The minimum direct gap of crystals of three elements: a screening for a specified value

Calculations with optB88-vdW in VASP 6.6.1 are used to find which of 12 crystals of three elements has a minimum direct gap of 2.148 eV to within 0.100 eV, treating one candidate at a time. The underlying structures are those obtained from an earlier relaxation with r2SCAN. The following table lists the candidates with their previously known mean atomic mass.

| candidate | structure | mean atomic mass (u) |
|---|---|---|
| ScInO3 | Cm | 41.55 |
| MgSiAs2 | I-42d | 50.56 |
| MgCdTe2 | Pmc2_1 | 97.98 |
| Hf3TiO8 | P-4m2 | 59.28 |
| GePb4Te5 | R-3m | 153.94 |
| GaBO3 | R-3c | 25.71 |
| Mg4Zn3O7 | R-3m | 28.95 |
| Ga2HgS4 | I-4 | 66.90 |
| Al3B5N8 | Cm | 15.44 |
| Sc3In2N5 | Immm | 43.45 |
| SnSiO4 | P321 | 35.13 |
| ZnCdTe2 | Pmc2_1 | 108.25 |

Earlier results for crystals of three elements show that those with a higher mean atomic mass mostly have a smaller minimum direct gap. This guides the choice of candidates.

The first calculation concerns Sc3In2N5. Its minimum direct gap comes out at 1.089 eV.

Since the value falls short of the target, the next candidate should have a lower mean atomic mass. The calculation for Al3B5N8, whose mean atomic mass is 15.44 u, gives 3.476 eV.

On a linear estimate from the last two results, the target corresponds to a mean atomic mass of about 31.02 u. The nearest remaining candidate is Mg4Zn3O7, with 28.95 u. It gives 2.151 eV.

This satisfies the tolerance, so the crystal is the one sought. The search required three runs in total.